### Screening crystals that contain tellurium by minimum direct gap

Among 12 crystals that contain tellurium, we want the one that reaches a minimum direct gap of 1.2 eV, within 0.1 eV. We compute the minimum direct gap with SCAN in VASP 6.6.1, one crystal after another. We don't relax the structures in these runs. That step uses r2SCAN+D3(BJ), a different method, and happens first. For each candidate, the mean atomic mass is already known. Here it is:

\begin{tabular}{lrr}
\hline
candidate & structure & mean atomic mass (u) \\
\hline
W4Te3Se5 & Cm & 126 \\
TeH2O4 & P2\_12\_12\_1 & 28 \\
W2Mo2TeSe7 & Pm & 103 \\
CdMoTeO6 & P-42\_1m & 48 \\
Al8Te2Se3S3 & Cm & 50 \\
HgPbTe2 & R3m & 166 \\
Bi2Sb2Te5S & Cm & 133 \\
BiSb3Te2Se4 & Pm & 115 \\
GaTlTeSe & R3m & 120 \\
Bi3SbTe6 & Pm & 151 \\
MoTeS & R3m & 85 \\
In2TeSe & P3m1 & 109 \\
\hline
\end{tabular}

Here the mean atomic mass helps us. For crystals that contain tellurium, earlier results show that a higher mean atomic mass mostly means a smaller minimum direct gap, so we pick candidates accordingly.

1. First up is Bi2Sb2Te5S. It comes out at 0.2 eV.
2. That is too low, so we pick a crystal with a lower mean atomic mass: MoTeS, at 85 u, which gives 1.5 eV.
3. Fitting a straight line to the last two results, we land at a mean atomic mass of roughly 96 u. Among those left, W2Mo2TeSe7 is closest with 103 u, and it gives 1.2 eV.

Here we find it: this is the crystal we are after.